Matching a set mean nearest-neighbour distance within a group of crystals of space group I4/mcm

A mean nearest-neighbour distance of 2.09 Å, within 0.04 Å, is sought among 12 crystals of space group I4/mcm. Candidates are calculated one after another with PBEsol in CP2K. Each candidate's mean atomic mass is known beforehand, as listed below.

| candidate | mean atomic mass (u) |
|---|---|
| CaTiO3 | 27 |
| KHF2 | 20 |
| KHBr2 | 50 |
| Al2Cu | 39 |
| WSb2 | 142 |
| BaZrO3 | 55 |
| RuSn2 | 113 |
| SrHfO3 | 63 |
| SrTiO3 | 37 |
| SrZrO3 | 45 |
| InTlTe2 | 144 |
| KHCl2 | 28 |

The search was guided by earlier results for crystals of space group I4/mcm. In these, the mean nearest-neighbour distance is mostly larger where the mean atomic mass is higher.

1. The search starts with SrZrO3. The result is 2.20 Å.
2. The result is above the target. So the next candidate has a lower mean atomic mass: SrTiO3, at 37 u. It gives 2.10 Å.

This crystal is therefore the one sought.